At which biaxial strain in the (001) plane does the volume per atom of ZrHfO4 (Pc) come to 11.292 Å³, within 0.010 Å³? Calculations with PET-OMat-S+D3(BJ) in UPET are used to answer this. Results can be obtained for -1, -0.5, 0, +0.5 and +1 %, and for no setting in between or beyond.

The first run, at −0.5 %, gives 11.148 Å³.

The value so far is too low. Since stretching a crystal usually gives it more volume, the next setting is +0.5 %, which gives 11.298 Å³.

With this result the target of 11.292 Å³ is met within the tolerance, after two runs in total.

From interpolation between the calculated points, 11.292 Å³ corresponds to roughly +0.460 %.